The task is to set the biaxial strain in the plane normal to [001] so that the volume per atom of SiO2 (rutile) is 7.5 Å³, give or take 0.1 Å³. We use r2SCAN calculations in the unnamed code. The runs are limited to -2.45, 0, +1.06 and +4.78 %.

The first run is at 0 %. It gives 7.8 Å³. It is known that stretching a crystal usually gives it more volume. The current value is too high, so the next setting was −2.45 %. This run gave 7.5 Å³. This result is within the tolerance. The search took two runs in total.